Biaxial strain in the (001) plane required for a chosen strain normal to the plane in SrCaCu2O4 (I4/mmm)

We looked for the biaxial strain in the (001) plane that brings the strain normal to the plane of SrCaCu2O4 (I4/mmm) to −0.43 % (tolerance 0.04 %), calculating with PW91 in VASP. We can carry out calculations at -1, -0.5, +0.5 and +1 %, and at no other settings.

At −1 % the result is 0.44 %.

So far the result is too high, and a crystal that is stretched in a plane usually gets thinner across it. That points to +0.5 %, which gives −0.21 %.

From the last two runs, a linear estimate gives roughly +1.01 %. The run at +1 %, the closest available, yields −0.41 %.

This is close enough to −0.43 %, and the search ends after three runs.